### Screening of crystals of two elements for a target mean nearest-neighbour distance

Calculations with r2SCAN+D3(BJ) in VASP are made, candidate by candidate, to find which of 11 crystals of two elements reaches a mean nearest-neighbour distance of 2.413 Å within 0.020 Å.

Each candidate is listed below with its known mean atomic mass.

```
candidate  structure  mean atomic mass (u)
Sb4Se3          R-3m                103.42
GaSe          I4/mmm                 74.35
Sb8Se9          R-3m                 99.11
S3Cl2         P2_1/c                 33.42
SnCl4          P-43m                 52.10
As2S3           Pnma                 49.20
PbS2          P6_3mc                 90.44
SnS2        P4_2/nmc                 60.94
TaTe2           C2/m                145.38
BiSe           P-3m1                143.98
AlSb        wurtzite                 74.37
```

The choice is guided by earlier results for crystals of two elements, in which a higher mean atomic mass mostly came with a larger mean nearest-neighbour distance.

Calculation of the first candidate, S3Cl2, yields 2.095 Å.

A higher mean atomic mass is sought because the last value is too low. The candidate GaSe (74.35 u) is taken and gives 2.466 Å.

With the result too high, SnCl4 is calculated next, as its mean atomic mass of 52.10 u is lower. The value obtained is 2.298 Å.

By linear estimate, the target corresponds to a mean atomic mass of about 67.33 u. The next candidate is therefore SnS2, whose mean atomic mass is 60.94 u. It gives 2.414 Å.

The crystal sought is thereby found, and no further candidates are examined.